## Finding a crystal with a given Debye temperature among crystals that contain cadmium

Among 11 crystals that contain cadmium, we looked for a crystal whose Debye temperature came to 247 K, to within 5 K, running PET-MAD-S 1.6 in UPET 0.3.1 for one candidate at a time. The table below gave the volume per atom for every candidate, taken from earlier calculations.

```
candidate,structure,volume per atom (Å³)
Mg3Zn6Cd3Se8S4,Cm,23.9
Cd2HgTeS2,P3m1,28.7
Cs2CdHgCl6,Fm-3m,29.7
Na2CdSi,F-43m,20.4
Zn4CdSeS4,Cm,21.2
Zn2Cd3HgTe6,P1,32.8
Cd6TeS5,C2,26.8
Cd8Te4SeS3,P3m1,30.5
YCd,CsCl type,26.1
CdSiB4,Pmmm,10.2
MgCd4Te3Se2,I-4m2,32.0
```

Earlier work on crystals that contain cadmium had shown that a larger volume per atom mostly meant a lower Debye temperature, so we chose accordingly.

Our first calculation was for MgCd4Te3Se2 and gave a Debye temperature of 170 K. With the result below the target, we chose Cd6TeS5, which had a smaller volume per atom at 26.8 Å³, and got 194 K. That was too low, so the next crystal had a smaller volume per atom. It was Mg3Zn6Cd3Se8S4, with 23.9 Å³, and it gave 254 K. From the last two results, a straight line gave about 24.2 Å³ as the volume per atom to aim for. Among the remaining crystals YCd was closest, at 26.1 Å³, and it gave 248 K. That matched the target of 247 K, and the search ended after four runs.